Among 12 crystals of space group Cm that contain tin, we look for a density of 4.6 g/cm³ within 0.1 g/cm³, computing each candidate with LDA in CP2K. The candidates and their known mean atomic mass are:

<table>
<tr><th>candidate</th><th>mean atomic mass (u)</th></tr>
<tr><td>SiSnC</td><td>52.94</td></tr>
<tr><td>Ge4SnSe5</td><td>80.41</td></tr>
<tr><td>SiGe4Sn5</td><td>91.22</td></tr>
<tr><td>Si5Ge2Sn3</td><td>64.18</td></tr>
<tr><td>Sn2SeS3</td><td>68.76</td></tr>
<tr><td>Si5Ge2Sn</td><td>50.55</td></tr>
<tr><td>Si3GeSn2</td><td>65.72</td></tr>
<tr><td>MgSnO2</td><td>43.75</td></tr>
<tr><td>GeSnTe2</td><td>111.63</td></tr>
<tr><td>Si2Ge3Sn</td><td>65.46</td></tr>
<tr><td>Si3Ge4Sn3</td><td>73.09</td></tr>
<tr><td>Sn3Se4S2</td><td>81.79</td></tr>
</table>

Earlier results for crystals of space group Cm that contain tin show that those with a higher mean atomic mass mostly have a higher density. This guides the choice of the next candidate.

The first candidate is MgSnO2, and its density comes out as 4.4 g/cm³. The result lies below the target. We move to a higher mean atomic mass and choose Si5Ge2Sn (50.55 u), which yields 3.9 g/cm³. The result for Si5Ge2Sn moves away from the target, against the rule of thumb. The mean atomic mass is not all that counts. We continue the search. To raise the result, we pick Sn2SeS3, whose mean atomic mass is higher at 68.76 u. The calculation gives 5.1 g/cm³. A linear estimate from the last two results places the target near a mean atomic mass of 61.17 u. We take Si5Ge2Sn3, the closest remaining candidate at 64.18 u, and obtain 4.6 g/cm³. The value meets the target of 4.6 g/cm³ within the tolerance, so this crystal is the one we want.